I searched for the pressure at which the lattice parameter a of Zn3FeC4 (Immm) is 3.3620 Å, give or take 0.0060 Å, using PBEsol in VASP. Keep in mind that the calculations can only be done at 0, 4, 8 and 12 GPa.

Starting at 0 GPa, the calculation gave 3.4876 Å. With the current value too high, and given that pressure usually shortens the lattice parameters, the sensible next step was 4 GPa. It produced 3.4402 Å.

The last two runs, joined by a straight line, point to roughly 10.6 GPa. I used 12 GPa, the closest available, and it gave 3.3605 Å. With that, the target of 3.3620 Å is met within the tolerance, and the search is done.